### Matching a required defect formation energy within point defects in crystals that contain mercury

The task in this entry is to find, among 12 point defects in crystals that contain mercury, one whose defect formation energy is 1.68 eV within 0.09 eV. Each candidate is calculated separately with r2SCAN in VASP. The maximum shift of a host atom of each candidate is known from earlier calculations and is listed below.

| candidate | crystal structure | defect | max. shift of a host atom (Å) |
|---|---|---|---|
| Cd2Hg2Te3Se | R3m | Cd vacancy (next to 4 Te), cell of 31 atoms | 0.30 |
| Cd3HgSeS3 | P3m1 | Se interstitial, cell of 33 atoms | 1.26 |
| KHgAs | P6_3/mmc | H interstitial, cell of 25 atoms | 0.12 |
| Ba2CuHgO4 | P4/mmm | Hg vacancy, cell of 31 atoms | 0.65 |
| ZnCd2HgTe4 | P3m1 | Hg-on-Cd antisite (site 2 of 2), cell of 32 atoms | 0.02 |
| Ag5HgSbO6 | P-31c | Ag vacancy (3-fold site), cell of 25 atoms | 0.32 |
| CdHgS2 | P-4m2 | Hg vacancy, cell of 31 atoms | 0.18 |
| Cd5HgS6 | P3m1 | Hg-on-Cd antisite (site 3 of 5), cell of 36 atoms | 0.03 |
| Mg2ZnHgO4 | P4/mmm | Mg vacancy, cell of 31 atoms | 0.23 |
| HgTe | wurtzite | Te vacancy, cell of 35 atoms | 0.88 |
| HgPd | P4/mmm | Pd-on-Hg antisite, cell of 32 atoms | 0.12 |
| Cd5HgSe3S3 | P3m1 | S vacancy (site 3 of 3), cell of 35 atoms | 0.84 |

For point defects in crystals that contain mercury, earlier results show that a higher defect formation energy mostly comes with a larger maximum shift of a host atom. This guides my choice among the candidates. The first candidate is the H interstitial in KHgAs, and its defect formation energy comes out as 0.78 eV. The result stays under the target, so the next candidate should have a larger maximum shift of a host atom. For the Ag vacancy in Ag5HgSbO6, with 0.32 Å, I get 1.28 eV. Too low. I therefore pick the Hg vacancy in Ba2CuHgO4, whose maximum shift of a host atom is larger at 0.65 Å, and obtain 1.64 eV. This crystal fits 1.68 eV, and it ends the search after three runs.